Which biaxial strain in the (001) plane brings the mean nearest-neighbour distance of Hf2N2O (C2/m) to 2.1190 Å, within 0.0010 Å? Calculations with PET-OMat-S+D3(BJ), carried out in UPET, settle this. The settings open to calculation are -2, -1, 0, +1 and +2 %.

At 0 %, the calculation yields 2.1149 Å. The value so far is too low. It is known that stretching a crystal usually moves its atoms apart. The next setting is therefore +2 %, on the side this points to. It gives 2.1265 Å.

By a linear estimate, the target lies at about +0.7 %. The closest setting we can use is +1 %, which gives 2.1224 Å. No available setting meets the target of 2.1190 Å. The two neighbouring settings 0 % and +1 % give results on either side of it. Both miss the tolerance. The nearest result is that of +1 %, which gives 2.1224 Å. Linear interpolation places the target at about +0.5 %.